The question here is at which pressure the minimum direct gap of TaNbO5 (C2/m) reaches 4.050 eV, within 0.020 eV. We answer it with HSE06@PBE calculations in GPAW 26.7.0. We started from structures that had been relaxed with PBEsol. The set of settings that can be run is fixed to 0, 1.5, 3 and 6 GPa.

At 1.5 GPa, the first calculation comes out at 3.740 eV.

This is too low. To find out which way the value moves, we make a second run at 3 GPa and get 3.762 eV.

Still short of the target after a step in the right direction. At 6 GPa, further along, the value is 4.056 eV.

This is within the tolerance of the target, so the search stops here.